For In4Cu4Se7S (Imm2), the strain along [010] under uniaxial stress is sought at which the mean nearest-neighbour distance amounts to 2.4048 Å, with a tolerance of 0.0005 Å. Calculations with PET-OMAD-S in UPET serve to find it. The settings open to calculation are restricted to -3.6, -2.4, -1.2 and 0 %.

The first run, at 0 %, gives 2.4087 Å.

Because the current result is too high and stretching a crystal usually moves its atoms apart, the search proceeds to -2.4 %. The value found there is 2.4017 Å.

From a straight line through the two most recent results, the target is expected at about -1.3 %. At -1.2 %, the closest setting available, 2.4050 Å is obtained.

The tolerance is thereby met, and no further runs are needed.